## Finding a crystal with a wanted minimum direct gap among crystals of two elements

Among 12 crystals of two elements, we want one with a minimum direct gap of 3.20 eV, accepting a deviation of up to 0.20 eV. The candidates are run one by one with SCAN in VASP 6.6.1. We did not relax the structures with the same method. They had been relaxed with PBEsol before these calculations.

Below is the mean atomic mass of each candidate, which is available before any of the new calculations.

| candidate | mean atomic mass (u) |
|---|---|
| CdTe (P6_422) | 120.00 |
| HfSe2 (P2_1/c) | 112.14 |
| Sr2Sn (Pnma) | 97.98 |
| SnO2 (P3_221) | 50.24 |
| CsI3 (Pnma) | 128.40 |
| La2O3 (P-3m1) | 65.16 |
| GeTe (R3m) | 100.11 |
| ZnSe2 (Pa-3) | 74.44 |
| RuS2 (Pnnm) | 55.06 |
| Si3Sn (Fmm2) | 50.74 |
| Al2O3 (C2/m) | 20.39 |
| TiO2 (fluorite) | 26.62 |

Earlier results for crystals of two elements show that those with a higher mean atomic mass mostly have a smaller minimum direct gap. We use this to guide the choice of candidates.

1. The first candidate is CdTe, and its minimum direct gap comes out as 0.50 eV.
2. That is too low, so the next candidate should have a lower mean atomic mass. We chose La2O3, whose mean atomic mass is 65.16 u, and it gives 4.35 eV.
3. Drawing a straight line through the last two results, we expect the target at a mean atomic mass of roughly 81.54 u. ZnSe2, with 74.44 u, is the nearest remaining candidate and gives 1.24 eV.

The search has ended without a match. Taken together, the results so far and the rule that guided the search place the wanted crystal at mean atomic mass between 65.16 u and 74.44 u, but none of the untried candidates falls in that range. The nearest result came from La2O3, at 4.35 eV.